Calculations with MACE-MPA-0+D3(BJ), performed in MACE, are used to find the strain along [110] under uniaxial stress that brings the density of MnGa2O4 (spinel) to 5.54 g/cm³ within 0.01 g/cm³. The set of settings for which runs are possible is limited to -3, -1.5, 0, +1.5 and +3 %.

Starting at 0 %, the calculation yields 5.51 g/cm³. The last value was found to be too low. This points to the side of -3 %, because stretching a crystal usually lowers its density, and a value of 5.57 g/cm³ was obtained with that setting.

Assuming a linear dependence between the last two points, the target would be reached at about -1.5 %. At -1.5 %, the nearest setting available, 5.54 g/cm³ is obtained. This result meets the target within the tolerance. The search was accordingly concluded, three runs having been made in all.